Our aim was to tune the biaxial strain in the (111) plane until the density of CsPbBr3 (cubic perovskite) came within 0.007 g/cm³ of 4.603 g/cm³. All runs were done in Quantum ESPRESSO 7.5 with AM05. The calculations could be done at -2, -1, 0, +1 and +2 % only.

We started at 0 % and got 4.585 g/cm³. Since stretching a crystal usually lowers its density and our value was too low, it made sense to try -2 % next. That run gave 4.650 g/cm³. A straight line through the last two runs reaches the target at about -0.6 %. The nearest setting we can use is -1 %, and it gives 4.618 g/cm³. Neither -1 % nor 0 % gets within the tolerance of the target, even though 4.603 g/cm³ lies between their results and no setting lies between them. The best we have is -1 % at 4.618 g/cm³. Interpolating linearly gives an estimate of about -0.5 %.

Below is a table of all the runs mentioned above, kept in the order in which they were run.

```
strain (%)	density (g/cm³)
0	4.585
-2	4.650
-1	4.618
```